Among 12 crystals that contain arsenic, we look for one with an effective hole mass of 1.45 mₑ ± 0.02 mₑ. Candidates are calculated one by one with PBEsol in Quantum ESPRESSO. Known band gaps from earlier calculations, one per candidate:

```
candidate,band gap (eV)
Al6AsP5 (P3m1),1.163
Al2GaAsP2 (Cm),1.274
Al3Ga2Sb4As (Imm2),0.482
B3SbAsP (Imm2),0.448
Sr5As3H (P6_3/mcm),0.586
NaAsCO (R3m),2.797
Al3B3AsN5 (Cm),1.098
Al5As4P (R3m),1.270
Al2In6AsP7 (P3m1),0.921
Al2Ga2As3P (Cm),0.986
Al8Sb4As3P (C2),1.112
Ga2InAsP2 (I-4m2),0.691
```

In earlier results on crystals that contain arsenic, the effective hole mass was mostly larger for those with a larger band gap. This trend guides the choice. The search starts with Al8Sb4As3P, which yields 0.24 mₑ. The result lies below the target. A crystal with a larger band gap comes next, NaAsCO (2.797 eV), and gives 1.44 mₑ. This crystal is the match, and the search concludes.